The search covers 12 crystals that contain zirconium, with an effective electron mass of 0.288 mₑ, within 0.030 mₑ, as the aim. One candidate at a time is calculated with rev-vdW-DF2 in CP2K 2026.2. Structural relaxation had been carried out separately, with r2SCAN. Earlier calculations supply the band gap of the candidates, which the table below collects.

| candidate | structure | band gap (eV) |
|---|---|---|
| Mg4ZrSnO8 | P2/m | 3.57 |
| Ba4Zr3HfS12 | P-1 | 1.04 |
| Zr3Si3N8 | R3 | 2.42 |
| Ba3ZrTi2O9 | Pmm2 | 2.08 |
| Ba2ZrTiO6 | Fm-3m | 2.29 |
| Ba4ZrHf3S12 | P-1 | 1.16 |
| Zr2HfTiO8 | I-42m | 3.42 |
| Ba2ZrPbO6 | I4/m | 2.26 |
| Zr2HfTiO8 | C222 | 2.91 |
| Ba2ZrSnO6 | Fm-3m | 4.01 |
| ZrGeTe4 | Cmc2_1 | 0.36 |
| ZrZnAl2N4 | Pm | 2.50 |

The choice is guided by earlier results for crystals that contain zirconium, in which the effective electron mass is mostly larger where the band gap is larger.

For Ba2ZrPbO6, the first candidate, the effective electron mass comes out as 0.365 mₑ.

Too high. Moving to a smaller band gap, the next candidate is Ba3ZrTi2O9 (2.08 eV), which gives 0.698 mₑ.

Against expectation from the band gap, the result for Ba3ZrTi2O9 lies further from the target. Further candidates follow. Since the result lies above the target, the next candidate should have a smaller band gap. The choice is Ba4ZrHf3S12 (1.16 eV), giving 0.285 mₑ.

The crystal sought is thus found, its value meeting the target of 0.288 mₑ within the tolerance.